**Screening crystals that contain tellurium for a target density**

One candidate at a time, PBE runs in the unnamed code look for a crystal among 10 crystals that contain tellurium with a density of 3.78 g/cm³, within 0.10 g/cm³. Known mean atomic mass of the candidates:

| candidate | structure | mean atomic mass (u) |
|---|---|---|
| MgBe3Te2S2 | R3m | 46.3 |
| LiGaTe2 | R3m | 83.0 |
| ZnCdTeSe | P3m1 | 96.1 |
| Zr4Te3SO4 | R3 | 70.3 |
| SmSbTe | P4/nmm | 133.2 |
| Cd6Te3Se2S | Cm | 103.9 |
| ZnHg2Te3 | C2 | 141.6 |
| ZnBe3TeSe2S | Cm | 51.3 |
| ZnPbTe2 | R3m | 131.9 |
| Sn2TeSe | P4/mmm | 111.0 |

Earlier results for crystals that contain tellurium show that a higher mean atomic mass mostly goes with a higher density, which guides the choice. ZnCdTeSe comes first. Its density is 5.38 g/cm³. To come down, the next choice is ZnBe3TeSe2S, whose mean atomic mass of 51.3 u is lower. It gives 4.40 g/cm³. This is too high. The next candidate should have a lower mean atomic mass. MgBe3Te2S2, at 46.3 u, gives 3.71 g/cm³. This crystal is the one the search was looking for.